Screening crystals of 5 elements for a chosen mean nearest-neighbour distance

Among 10 crystals of 5 elements, one with a mean nearest-neighbour distance of 1.943 Å, within 0.030 Å, is sought. Candidates are calculated one at a time with PBEsol in VASP 6.6.1.

The mean atomic mass of each candidate is already known and is listed below.

| candidate | structure | mean atomic mass (u) |
|---|---|---|
| SrLi2TaNbO7 | Cmcm | 41 |
| MnCu4HgGe2Te8 | Amm2 | 105 |
| BaCaHfSnO6 | F-43m | 57 |
| ZnAg2GeSe2S2 | Fmm2 | 72 |
| CsRb2KZr2F12 | P3m1 | 42 |
| Li4H8I3ClO4 | Pm | 26 |
| LiNb2AgN3F3 | C2 | 40 |
| Sn3Pb5Te4Se2S2 | P1 | 133 |
| Zn2Si2SbAsP2 | P1 | 56 |
| ZnCu2SnSeS3 | P1 | 61 |

Earlier results for crystals of 5 elements show that those with a higher mean atomic mass mostly have a larger mean nearest-neighbour distance. The choice of candidate follows this rule.

For Zn2Si2SbAsP2, the first candidate, the mean nearest-neighbour distance comes out as 2.335 Å. Since the result lies above the target, the next candidate should have a lower mean atomic mass. The choice is Li4H8I3ClO4 (26 u), giving 1.505 Å. Drawn through the last two results, a straight line meets the target at a mean atomic mass of about 42 u. Nearest among those left is CsRb2KZr2F12, at 42 u. It yields 2.209 Å. A straight line through the two latest results suggests a mean atomic mass near 36 u. The remaining crystal closest to it is LiNb2AgN3F3 (40 u), with a result of 1.939 Å. With this value inside the tolerance, the search is complete after four runs.